We looked among 10 crystals that contain indium for one whose formation energy came to -0.51 eV/atom, within 0.10 eV/atom, calculating one candidate after another with r2SCAN in VASP.

Previous calculations supplied the starting point, namely the mean nearest-neighbour distance of each candidate, listed here.

| candidate | mean nearest-neighbour distance (Å) |
|---|---|
| La2ScInO6 (P4/mmm) | 2.204 |
| LiInSi2O6 (C2/c) | 1.705 |
| Y2Sc2AlInAs6 (P2/m) | 2.782 |
| InAlN2 (Cm) | 1.954 |
| CaIn2O4 (spinel) | 2.208 |
| InAu4Bi (R3) | 2.876 |
| InPd (CsCl type) | 2.834 |
| InAuSn2 (P-6m2) | 2.909 |
| InCuSeS (I2_12_12_1) | 2.386 |
| AlIn4SbAs4 (Cm) | 2.589 |

The choice of candidates drew on a pattern seen earlier in crystals that contain indium: where the mean nearest-neighbour distance was larger, the formation energy was mostly higher as well.

InAu4Bi was calculated first. Its formation energy came to -0.04 eV/atom. Since the value was above the target, Y2Sc2AlInAs6 was tried next, with a smaller mean nearest-neighbour distance of 2.782 Å. The result was -1.09 eV/atom. The last two points, on a straight line, placed the target at a mean nearest-neighbour distance of about 2.834 Å. Among those left, InPd with 2.834 Å came closest. Its result was -0.56 eV/atom. That was close enough to -0.51 eV/atom, so this crystal was the one the search had been looking for. It took three runs.